We look for the pressure at which Zn2Al3InO8 (R-3m) has a minimum direct gap of 3.625 eV. A difference of 0.020 eV is allowed. The runs use r2SCAN in VASP. Only a fixed set of settings can be used. These are 0, 4, 8 and 12 GPa.

We begin with 4 GPa and obtain 3.724 eV. This is too high. One run does not show which way to go, so we try 12 GPa. It gives 3.921 eV. By a straight line through the last two runs, the target lies near 0.0 GPa. The nearest setting is 0 GPa. It yields 3.615 eV. The value matches 3.625 eV within the tolerance, and no further run is needed.

The table below lists all runs in the order they were made.

| pressure (GPa) | minimum direct gap (eV) |
|---|---|
| 4 | 3.724 |
| 12 | 3.921 |
| 0 | 3.615 |